At which share of P replaced by As does the formation energy of B2PN (Cm) reach −0.1365 eV/atom? A deviation of 0.0300 eV/atom is allowed. The runs use PBEsol in VASP. The settings at which a calculation may be performed are restricted to 0, 33.3, 66.7 and 100 %.

A first calculation at 0 % gives −0.4271 eV/atom.

An end setting was tried first, and the value was too low. The remaining settings all lie on one side of it. Next comes 66.7 %, which gives −0.1873 eV/atom.

The result came closer to the target. The next run moves further, to 100 %. It yields −0.0531 eV/atom.

The available settings cannot reach −0.1365 eV/atom. The target lies between the results of the neighbours 66.7 % and 100 %. Each result is outside the tolerance. The nearer one belongs to 66.7 %: −0.1873 eV/atom. On a straight line, the target would be reached at about 79 %.